At which share of Cd replaced by Mg does the density of Cd3Se2S (Cmc2_1) reach 3.382 g/cm³, within 0.100 g/cm³? Calculations with PBEsol in VASP answer this. Only the settings 0, 33.3, 66.7, 83.3 and 100 % are available for a run, and the search stays within them.

The first run, at 0 %, gives 5.395 g/cm³. The search starts at the end of the available range, but the value there is too high. As a result, every remaining candidate lies on one side, and 66.7 % comes next. It yields 3.797 g/cm³. A straight line through the last two runs reaches the target at about 84 %. The nearest available setting is 83.3 %, and it gives 3.368 g/cm³. That is close enough to the target of 3.382 g/cm³, and the search ends here.